This page records a search for the strain along [110] under uniaxial stress at which the volume per atom of CsRb3ICl3 (Pm-3m) comes to 43.689 Å³, with a tolerance of 0.008 Å³. All runs use SevenNet-l3i5 in SevenNet 0.13.0. The runs are restricted to -2, -1, 0, +1 and +2 %. No other settings can be used.

We start at −2 %, which gives 43.465 Å³. The current value is too low. It is known that stretching a crystal usually gives it more volume, so −1 % is the sensible next step. The run at −1 % gives 43.573 Å³. The linear estimate based on the last two results is about +0.1 %, so the next run is at 0 %, the nearest available setting. It gives 43.641 Å³.

A straight line through the last two runs reaches the target at about +0.7 %. The nearest available setting is +1 %, which gives 43.675 Å³. Since the last step fell short of the target while moving the right way, we continue to +2 %. The result is 43.695 Å³. That is within the tolerance, and the search is complete.